### Tuning the mean nearest-neighbour distance of ZnSnSeC (I2_12_12_1) by strain along [010] under uniaxial stress

The question was at which strain along [010] under uniaxial stress the mean nearest-neighbour distance of ZnSnSeC (I2_12_12_1) reached 2.2318 Å, within 0.0004 Å. I answered it with calculations using PBE+D3 in CP2K. Runs were possible at -1.5, -0.75, 0, +0.75 and +1.5 % and at no other settings.

I started at 0 %, which gave 2.2278 Å.

Since stretching a crystal usually moves its atoms apart and the current value was too low, the next run went to +0.75 %. That run gave 2.2299 Å.

Drawing a straight line through the last two results put the target at roughly +1.43 %, so I ran the closest available setting, +1.5 %. It gave 2.2319 Å.

With that run inside the tolerance, the search was complete after three runs.